Which of these 11 crystals of four elements reaches a formation energy of −1.028 eV/atom? A miss of up to 0.100 eV/atom is allowed. We compute the formation energy of one candidate after another, using PBEsol in VASP. The mean atomic mass is already known for every candidate. It is listed below.

```
candidate    structure  mean atomic mass (u)
Fe3NiPdPt         P4mm                 87.95
CoCuSnBi          P3m1                112.54
PdPtIr2Si4          Pm                 99.78
CsZr2BiO6       P4/mmm                 62.03
KCdI2Br         P4/mmm                 97.04
Mg2CdHg2Te5     C222_1                120.02
La2Sc2SiPb        I4mm                100.50
Al3GaAg4O8        R-3m                 44.38
K2TeI3Cl3          R3m                 76.98
CaSc2ZrO6       P2_1/c                 31.72
Cu2HgSiTe4        Ama2                108.27
```

Earlier work on crystals of four elements helps here. In those crystals, the formation energy mostly rises as the mean atomic mass rises. So we pick candidates accordingly.

We begin with CaSc2ZrO6. It gives −3.331 eV/atom. That is too low. So we pick a crystal with a higher mean atomic mass: Fe3NiPdPt, whose mean atomic mass is 87.95 u. It gives 0.029 eV/atom. A straight line through the last two results puts the target at a mean atomic mass of about 70.26 u. Of the candidates left, K2TeI3Cl3 comes nearest, at 76.98 u, and it gave −1.088 eV/atom. That is the crystal we wanted. It took three runs.